Among 9 films that contain oxygen, we seek one whose minimum direct gap is 2.917 eV, within 0.050 eV. Calculations with r2SCAN in VASP 6.6.1 check the candidates one at a time. For each candidate, the mean nearest-neighbour distance comes from earlier calculations. They are listed here.

```
candidate	crystal structure	film	mean nearest-neighbour distance (Å)
GeSnO4(100)	I-4m2	3.9 Å	1.86
CsO(010)	Immm	12.7 Å	2.21
HfSnO4(010)	P2_1/c	4.8 Å	1.97
Ba2MgSO6(110)	Fm-3m	11.0 Å	1.94
ScInO3(11-20)	R3c	5.4 Å	2.04
TiO2(001)	I4_1/amd	7.2 Å	1.94
InGaZnO4(11-20)	R3m	6.6 Å	1.94
Na3BiO4(010)	P2/c	13.4 Å	2.18
ScNbO4(001)	P2/c	10.1 Å	1.92
```

Earlier results give a useful hint, at least for films that contain oxygen. The mean nearest-neighbour distances and minimum direct gaps mostly move in opposite directions. So a candidate with a larger mean nearest-neighbour distance likely has a smaller minimum direct gap.

The search begins with ScInO3(11-20). The calculation gives 2.444 eV. Too low. Ba2MgSO6(110) has a smaller mean nearest-neighbour distance, namely 1.94 Å, so it comes next. It gives 1.745 eV. The rule of thumb fails for Ba2MgSO6(110). Its result lies further off. Clearly the mean nearest-neighbour distance is not the only factor, so the search goes on. To bring the value up, we need a smaller mean nearest-neighbour distance. GeSnO4(100) has 1.86 Å and gives 2.920 eV. That matches the target of 2.917 eV. The search ends here, after three runs.